The biaxial strain in the (0001) plane that gives Li2Ta3NbAg2O12 (R3) a chosen minimum direct gap

Calculations with PBEsol, run in VASP, were used to find the biaxial strain in the (0001) plane that brings the minimum direct gap of Li2Ta3NbAg2O12 (R3) to 1.989 eV, allowing a deviation of 0.005 eV. For this question the available runs cover -1.6, -0.8, 0, +0.8 and +1.6 % only.

The search begins at 0 %, where the result is 2.043 eV. The result is above what is sought. To learn which way the setting should change, a second calculation is done at -1.6 %, which gives 1.992 eV. With this the result falls inside the tolerance, so no further runs are needed.